Finding the biaxial strain in its plane at which Zr2VWSe8 (single layer) reaches a target work function

For Zr2VWSe8 (single layer), we look for the biaxial strain in its plane that brings the work function to 5.25 eV, within 0.01 eV. The runs are done with PBEsol in the unnamed plane-wave code. Runs can only be done at 0, +1.2, +2.4 and +3.6 %. Nothing in between is available.

Starting at 0 %, the calculation returns 5.09 eV. Run 1 was at an end of the available range. The value was too low. The search continues on the one remaining side. Setting +1.2 % gives 5.14 eV. Joining the last two results by a straight line gives about +3.8 % for the target. At +3.6 %, the nearest setting, the result is 5.25 eV. This meets the tolerance, which ends the search after three runs.